Surface energy across films that contain zinc

I used PET-OMat-S+D3(BJ) in UPET to find which of 10 films that contain zinc reaches a surface energy of 0.295 J/m². The tolerance was 0.020 J/m², and each run covered one candidate.

The mean nearest-neighbour distance of every candidate is already known from earlier calculations. I have listed them below.

| candidate | crystal structure | film | mean nearest-neighbour distance (Å) |
|---|---|---|---|
| Zn4SeS3(11-20) | P3m1 | 7.7 Å | 2.30 |
| ZnCd2Hg3Te3S3(010) | Cm | 6.5 Å | 2.53 |
| Zn2Hg3Te4Se(010) | Cm | 4.5 Å | 2.60 |
| ZnGeP2(110) | I-42d | 3.9 Å | 2.27 |
| La2ZnP2Te(11-20) | P-6m2 | 9.2 Å | 2.56 |
| Zn3CdSe2S2(11-20) | P3m1 | 10.0 Å | 2.38 |
| Mg5ZnO6(100) | C2/m | 13.6 Å | 2.07 |
| ZnCd2SeS2(100) | Imm2 | 8.1 Å | 2.39 |
| ZnHgS2(11-20) | P3m1 | 7.9 Å | 2.35 |
| Zn2SO(010) | Cm | 15.6 Å | 2.05 |

The choice was guided by earlier results for films that contain zinc. In those, a larger mean nearest-neighbour distance mostly came with a lower surface energy. The search began with Zn3CdSe2S2(11-20). That gives 0.451 J/m². That is too high. So the next candidate has a larger mean nearest-neighbour distance: ZnCd2SeS2(100), at 2.39 Å. It gives 0.536 J/m². With ZnCd2SeS2(100), the rule of thumb failed. Other factors besides mean nearest-neighbour distance matter here. To bring the result down, the search picks a crystal with a larger mean nearest-neighbour distance: ZnCd2Hg3Te3S3(010) (2.53 Å). It gives 0.371 J/m². From the last two runs, a linear estimate gives a mean nearest-neighbour distance of roughly 2.59 Å. Zn2Hg3Te4Se(010) has 2.60 Å, the nearest of those left. The result is 0.284 J/m². So Zn2Hg3Te4Se(010) fits, with a result of 0.284 J/m². I needed four runs to get there.